This search targets a density of 5.678 g/cm³, within 0.010 g/cm³, for WMoO6 (P4/mmm). The variable is the pressure, and PET-OMat-S calculations in UPET supply each value. Only the settings 0, 3, 6 and 9 GPa enter the calculations, so the answer must come from among them.

At 0 GPa, the first calculation yields 5.523 g/cm³. The search now has a value that is too low. Because pressure raises the density, it turns to 3 GPa, and this run produces 5.602 g/cm³. The linear estimate from the last two runs points to about 5.9 GPa. We run the nearest available setting, 6 GPa, and obtain 5.677 g/cm³. This meets the target of 5.678 g/cm³ within the tolerance, so no further runs are needed.